We look for the compressive stress along z at which the band gap of RbTlF3 (Fm-3m) reaches 1.59 eV, within 0.01 eV, and answer this with PBEsol calculations in the unnamed plane-wave code. At present the workflow accepts just the settings -1, 0, 2 and 3 GPa.

The first result is 1.77 eV, at 0 GPa. Since the value is too high and one point gives no direction, we make a second run at -1 GPa. It yields 1.80 eV. The direction is wrong, so the next run is at 3 GPa, on the opposite side. It yields 1.53 eV. A straight line through the last two runs reaches the target at about 2.1 GPa. The nearest available setting is 2 GPa, and it gives 1.60 eV. The value is close enough to 1.59 eV, so no further runs follow.